# Finding a crystal with a set transverse speed of sound among crystals that contain manganese

Among 12 crystals that contain manganese, we look for one with a transverse speed of sound of 1.28 km/s within 0.09 km/s. PBE calculations in VASP 6.6.1 handle one candidate after the other.

Below, we list the mean atomic mass that is already known for each candidate.

| candidate | structure | mean atomic mass (u) |
|---|---|---|
| MnAl | P4/mmm | 40.96 |
| MnAu | CsCl type | 125.95 |
| KMnF3 | cubic perovskite | 30.21 |
| Mn4P | Pm-3m | 50.15 |
| MgMnSe2 | P-4m2 | 59.30 |
| MnO | R-3m | 35.47 |
| MnGeO4 | Cmmm | 31.93 |
| MnSe | wurtzite | 66.95 |
| LiMnAsO4 | I-4 | 28.69 |
| MnFeNi2 | P4/mmm | 57.04 |
| MnPtAs | half-Heusler | 108.31 |
| MnPtSi | half-Heusler | 92.70 |

In earlier results, crystals that contain manganese whose mean atomic mass is higher mostly show a transverse speed of sound that is lower. The choice of candidates relies on this.

1. For MnSe, the first candidate, the calculation yields 1.76 km/s.
2. Too high, so we choose MnPtSi, whose mean atomic mass is higher at 92.70 u. Its result is 1.75 km/s.
3. The result exceeds the target. We pick MnPtAs, with a higher mean atomic mass of 108.31 u, and obtain 1.34 km/s.

With this result inside the tolerance, the search is complete.